**A target band gap among crystals that contain gallium**

Among 12 crystals that contain gallium, which one reaches a band gap of 2.354 eV within 0.100 eV? The band gap is calculated for a single candidate at a time, using LAK in VASP. The geometries were not relaxed in this step, but earlier with PBEsol. The mean atomic mass needs no new calculation. The values for all candidates are these:

<table>
<tr><th>candidate</th><th>structure</th><th>mean atomic mass (u)</th></tr>
<tr><td>AlGaInSb3</td><td>Imm2</td><td>96.1</td></tr>
<tr><td>Ga2B2Sb3P</td><td>R3m</td><td>69.7</td></tr>
<tr><td>GaAlP2</td><td>R3m</td><td>39.7</td></tr>
<tr><td>GaInO3</td><td>P6_3/mmc</td><td>46.5</td></tr>
<tr><td>AlGaAu</td><td>R-3m</td><td>97.9</td></tr>
<tr><td>Y2AlGa2N5</td><td>Cm</td><td>41.4</td></tr>
<tr><td>Al2Ga3Sb5</td><td>R3m</td><td>87.2</td></tr>
<tr><td>GaIn3P4</td><td>Pmmm</td><td>67.3</td></tr>
<tr><td>Ga3Sb2As</td><td>Imm2</td><td>87.9</td></tr>
<tr><td>Ga4Bi2SbP</td><td>I-42m</td><td>106.2</td></tr>
<tr><td>CaGaAgSb2</td><td>P3m1</td><td>92.2</td></tr>
<tr><td>Al2GaN3</td><td>Cm</td><td>27.6</td></tr>
</table>

Earlier results for crystals that contain gallium show that those with a higher mean atomic mass mostly have a smaller band gap, and we use this to guide the choice.

1. The first candidate is AlGaInSb3, and its band gap comes out as 0.851 eV.
2. The value is too low. GaIn3P4 has a lower mean atomic mass, namely 67.3 u, so it comes next, giving 0.000 eV.
3. For GaIn3P4 the result moved the wrong way, against the rule of thumb, which shows that the mean atomic mass does not settle everything. The search continues. To bring the result up, we choose GaAlP2, whose mean atomic mass is lower at 39.7 u. The calculation gives 2.302 eV.

This crystal meets the target of 2.354 eV within the tolerance, which ends the search after three runs.